Using UPET with PET-OMat-S, candidates from 12 crystals that contain boron are calculated one by one until one has a longitudinal speed of sound of 6.696 km/s within 0.200 km/s. The mean nearest-neighbour distance of each candidate is known from earlier calculations, as listed below.

```
candidate            mean nearest-neighbour distance (Å)
AlIn2B2Sb5 (C222_1)                               2.4901
Fe3NiB2 (Fmm2)                                    2.1422
In2BSb3 (Imm2)                                    2.5041
Al3BAs2P2 (Fmm2)                                  2.1929
TaMnB2 (Amm2)                                     2.0515
Al3GaB2P6 (P31m)                                  2.1521
AlInB6N8 (Cm)                                     1.5567
AlGaBP3 (P3m1)                                    2.1771
Ta5NbB4 (P4/m)                                    2.2411
GaB4P5 (Cm)                                       2.0099
TaB2 (R-3m)                                       1.9593
AlInFe4B4 (Cmmm)                                  2.0339
```

The choice is guided by earlier results for crystals that contain boron: where the mean nearest-neighbour distance is larger, the longitudinal speed of sound is mostly lower.

A first calculation, for In2BSb3, returns 3.826 km/s. Below target, so the search moves to a smaller mean nearest-neighbour distance: TaMnB2 at 2.0515 Å gives 6.731 km/s. The search ends here, after two runs: this crystal meets the target, 6.696 km/s.